Among 16 crystals of space group Pmm2, we look for one whose maximum zone-centre phonon frequency without LO shift is 235.42 cm⁻¹, to within 8.00 cm⁻¹. Each candidate is calculated in turn with r2SCAN, using VASP. The following table gives, for each candidate, the volume per atom obtained in earlier calculations.

| candidate | volume per atom (Å³) |
|---|---|
| TaCd2SbAs4 | 28.33 |
| SnPbSe2 | 28.83 |
| Ga4SbAs3 | 24.19 |
| GaInSbP | 27.19 |
| GaIn3Sb2AsP | 29.49 |
| SrCaAsI | 44.67 |
| Si7Ge | 20.40 |
| GaIn3As2P2 | 25.58 |
| AlInAsP | 24.15 |
| Al4SbAs2P | 23.72 |
| Al2In2Sb3As | 30.44 |
| In4AsP3 | 26.39 |
| TaNb3Sb4 | 21.22 |
| Ga4BiAs3 | 24.83 |
| Cd4Te3S | 32.53 |
| ScCuSeO | 16.10 |

The choice is guided by what earlier results show for crystals of space group Pmm2: a larger volume per atom usually comes with a lower maximum zone-centre phonon frequency without LO shift. The first candidate is In4AsP3, whose maximum zone-centre phonon frequency without LO shift comes out as 330.93 cm⁻¹. Since the value is too high, the next candidate is Cd4Te3S, with a larger volume per atom of 32.53 Å³. Its result is 253.46 cm⁻¹. The result lies above the target. We therefore turn to a crystal with a larger volume per atom, namely SrCaAsI (44.67 Å³), and obtain 240.20 cm⁻¹. This crystal is therefore the one we were looking for.